# Search for a target band gap in a set of crystals of three elements

The aim is to find, among 14 crystals of three elements, a crystal whose band gap is 2.24 eV to within 0.20 eV. Candidates are calculated one after another using RPBE in Quantum ESPRESSO. The geometries were not optimised in these runs but taken from relaxations performed with PBE. Each candidate is listed below together with its known mean atomic mass.

```
candidate,structure,mean atomic mass (u)
GePb3S4,P4/mmm,102.8
HfNbO4,P-4m2,55.9
Li2ZrO3,C2/c,25.5
ZrTiO4,Cmmm,33.8
LaAl3Ag,I4mm,65.5
CdHgS2,P3m1,94.3
Li5TaO5,C2/m,26.9
ZrTiN,Pmn2_1,51.0
LuNbO4,P-4m2,55.3
RbAgO,I4/mmm,69.8
TaWO4,Cmmm,71.5
Re2MoO9,P4/mmm,51.0
Sc3InN4,Cmmm,38.2
ZnCd2Ag,Heusler,99.5
```

Previous calculations on crystals of three elements show that a smaller band gap is mostly found together with a higher mean atomic mass. The next candidate is chosen with this in mind.

The search starts with GePb3S4, and the result is 0.37 eV. Being too low, the last result points to a lower mean atomic mass. RbAgO, with 69.8 u, is calculated next and gives 1.53 eV. Since the value falls short of the target, the next candidate has a lower mean atomic mass. This is LuNbO4 (55.3 u), which yields 1.83 eV. Drawing a straight line through the last two points gives a mean atomic mass of approximately 35.5 u. Among the candidates not yet calculated, ZrTiO4 (33.8 u) is nearest, and it gives 2.15 eV. This crystal therefore meets the requirement, and the search concludes after four runs.